I search 15 crystals that contain hafnium for a volume per atom of 11.1 Å³, within 0.2 Å³. Each candidate gets its own MACE-MPA-0 calculation in MACE. For each candidate, the mean atomic mass is already known. The table gives it.

```
candidate              mean atomic mass (u)
HfSi2GeSn2N8 (Cm)                     46.91
Hf3N2O3 (Cmcm)                        76.44
HfTa3O8 (Cmmm)                        70.78
HfSi2N4 (Pm)                          41.53
LiYHf2O6 (P4/mmm)                     54.88
Hf2Ti2NbC5 (R3m)                      60.57
HfSi3C4 (P-4m2)                       38.85
Hf3N2 (R-3m)                         112.70
HfTiGe2 (Cmmm)                        92.90
HfGeO4 (I-4m2)                        52.52
HfGe3O8 (C2/m)                        43.70
ZrHfSi4Sn2O16 (P-4m2)                 36.48
Hf2Ta3NbC6 (Pm)                       88.73
Zr2HfTi2O10 (R-3m)                    41.11
Hf2Si3Ge (C2)                         85.64
```

The choice follows a trend from earlier results for crystals that contain hafnium: a higher mean atomic mass mostly comes with a larger volume per atom.

I start with HfSi2N4, which gives 12.3 Å³.

Too high, so I move to a lower mean atomic mass. ZrHfSi4Sn2O16 has 36.48 u and comes out at 11.1 Å³.

This meets the target 11.1 Å³ within the tolerance, and the search ends with this crystal.